## Finding the biaxial strain in the (100) plane that gives NbWSi3Ge (Amm2) the wanted volume per atom

Here's a search for the biaxial strain in the (100) plane at which NbWSi3Ge (Amm2) has a volume per atom of 15.3 Å³ (tolerance 0.1 Å³). All runs are PET-OMat-S, done in UPET. For reference, the setup only allows runs at 0, +1.2, +2.4 and +3.6 %.

The first setting tried is 0 %, which gives 14.6 Å³. As the value is too low and stretching a crystal usually gives it more volume, the search shifts to +1.2 %. That run gave 14.9 Å³. The linear estimate from the last two runs is about +2.8 %. I used the nearest available setting, +2.4 %, and got 15.2 Å³. That sits within the tolerance of the target, so no further runs are needed. Total: three runs.